This section identifies which of 10 crystals of space group Imm2 has a heat capacity at 300 K of 23.4 J/(K·mol of atoms), within 0.4 J/(K·mol of atoms). The heat capacity at 300 K is calculated for one candidate at a time with PBEsol in VASP. The volume per atom of every candidate is known from earlier calculations and is given in the following table.

```
candidate  volume per atom (Å³)
B3P2N                     9.514
Sc3AlN4                  12.393
Al2InP3                  21.934
B3PN2                     7.645
AlGaInSb3                30.758
MgCd2S3                  23.994
BaSrLi2P2                23.172
Al3Sb2P                  26.009
In3Sb2P                  31.272
Al2BP3                   17.173
```

In earlier work on crystals of space group Imm2, crystals with a larger volume per atom were mostly found to have a higher heat capacity at 300 K. The search uses this tendency to select candidates.

The first candidate is Al2InP3, with a heat capacity at 300 K of 21.3 J/(K·mol of atoms).

The value lies below the target. The search therefore moves to Al3Sb2P, with a larger volume per atom of 26.009 Å³, and obtains 22.2 J/(K·mol of atoms).

A result below the target calls for a crystal with a larger volume per atom. The next candidate, AlGaInSb3 (30.758 Å³), gives 23.7 J/(K·mol of atoms).

With its result inside the tolerance, this crystal is the one sought, and no further candidates are examined.